At which pressure does the minimum direct gap of MgPbSeS (R3m) reach 2.33 eV, to within 0.01 eV? Calculations with PW91 in GPAW 26.7.0 answer the question. The available runs cover 0, 2, 4 and 6 GPa and nothing in between.

A first run at 0 GPa returns 2.14 eV. With the first run at an extreme setting already falling short, the search can move in one direction only. It continues with 4 GPa and obtains 2.27 eV.

The last two results, joined by a straight line, suggest about 5.8 GPa. At 6 GPa, the nearest setting on offer, the value is 2.33 eV. This lies close enough to the target to end the search.